This entry records a search for the biaxial strain in the (0001) plane at which LuMn6Sn6 (P6/mmm) attains a density of 8.71 g/cm³ to within 0.02 g/cm³, using PBE in GPAW 26.7.0. For this question the available runs cover -1, 0, +1 and +2 % only.

A first calculation at 0 % returns 8.85 g/cm³.
The value so far is too high, and since stretching a crystal usually lowers its density, the next setting to try is +1 %, which gives 8.71 g/cm³.
The value is close enough to the target of 8.71 g/cm³, which ends the search after two runs.